# A target effective hole mass among crystals that contain scandium

The aim is to find, among 11 crystals that contain scandium, a crystal whose effective hole mass comes to 0.706 mₑ within 0.100 mₑ. The effective hole mass of one candidate at a time is calculated with PBE in VASP 6.6.1. Earlier calculations give the minimum direct gap of each candidate, and these values are listed in the following table.

```
candidate          minimum direct gap (eV)
Li2ScAlO4 (P-3m1)                     3.47
ScGaSnO5 (P2/m)                       2.09
Sc2TaNbO8 (Cmmm)                      2.28
ScInO3 (R-3c)                         1.87
ScInSe3 (R-3c)                        1.06
ScGa2BP4 (Pm)                         0.91
Sc4InN5 (Immm)                        0.81
ScAl2Ga3N6 (Cm)                       2.66
ScBiO3 (P6_3/mmc)                     1.83
CsScHf2O6 (Amm2)                      3.68
Sc2ZrPbO6 (R32)                       2.47
```

In earlier results for crystals that contain scandium, a larger effective hole mass mostly appears together with a larger minimum direct gap, and the search used this relation to decide which candidates to calculate.

The search begins with Sc2TaNbO8, and the calculation gives 2.199 mₑ.

The result is too high. A crystal with a smaller minimum direct gap is chosen next, namely ScInSe3, with 1.06 eV, and the calculation gives 0.330 mₑ.

Since the value lies below the target, the search moves to a larger minimum direct gap and takes ScInO3 (1.87 eV), which yields 0.776 mₑ.

This crystal is therefore the one the search was looking for, found after three runs.